Picking a crystal by its density from crystals that contain nitrogen

Among 13 crystals that contain nitrogen, which reaches a density of 15.005 g/cm³ to within 0.200 g/cm³? SevenNet 0.13.0 calculations with SevenNet-l3i5, one candidate at a time, will tell.

For all candidates, the mean atomic mass is known in advance:

| candidate | structure | mean atomic mass (u) |
|---|---|---|
| TaN | rock salt | 97.48 |
| In6AsN5 | P31m | 69.49 |
| NbMo3N4 | Pm-3m | 54.60 |
| Sc3GaN4 | Cmmm | 32.58 |
| ScAl2InN4 | Imma | 33.72 |
| Hf3Ti5N8 | P-4m2 | 55.43 |
| TiTaNbN3 | I4mm | 60.62 |
| Si2GeN4 | Imma | 26.40 |
| Mg4Hf2SiGeN8 | P1 | 41.69 |
| Cd3BN3 | P4/mmm | 55.72 |
| ScGa3N4 | Pm-3m | 38.77 |
| ScB3N4 | Cm | 16.68 |
| AlGa3In2N6 | P3m1 | 45.82 |

The mean atomic mass serves as a guide here, since earlier results for crystals that contain nitrogen show that a higher mean atomic mass mostly comes with a higher density.

First run: Si2GeN4, giving 4.869 g/cm³.

Too low, so next comes a crystal with a higher mean atomic mass: TaN, at 97.48 u. It gives 14.996 g/cm³.

This is the crystal that was looked for. Total: two runs.